## The in-plane stress of Hf (hcp) as a function of biaxial strain in the (10-10) plane

Target: an in-plane stress of 3.083 GPa for Hf (hcp), within 0.300 GPa. Setting: biaxial strain in the (10-10) plane. Method: PBEsol in VASP 6.6.1. Calculations are available only at -1.5, -0.75, +0.75 and +1.5 %.

We start at −1.5 %. This gives −3.472 GPa.

So far the value is too low. The next setting is −0.75 %, chosen because more stretching needs more tensile stress. It gives −1.771 GPa.

A linear estimate from the last two runs gives about +1.39 %. We run at +1.5 %, the closest setting, and obtain 3.251 GPa.

The tolerance is met, and the search ends here.